This example shows how to search for the strain along [100] under uniaxial stress that brings the basal-plane lattice thermal conductivity at 300 K of B3PN2 (I-4m2) to 167.32 W/(m K), within 4.00 W/(m K). Each run is a PBEsol calculation in VASP 6.6.1. You cannot pick any setting you like, though. A run can be carried out at 0, +1.5, +3 and +4.5 % only.

The first run, at 0 %, gives 223.31 W/(m K). Our first run sat at one end of the range of settings, and the value it gave was too high. The only way forward is towards the other end, so we try +1.5 % next and obtain 196.59 W/(m K). A straight line through the last two runs reaches the target at about +3.1 %. The nearest setting available is +3 %, which gives 166.86 W/(m K). This is near enough to 167.32 W/(m K), so we stop after three runs.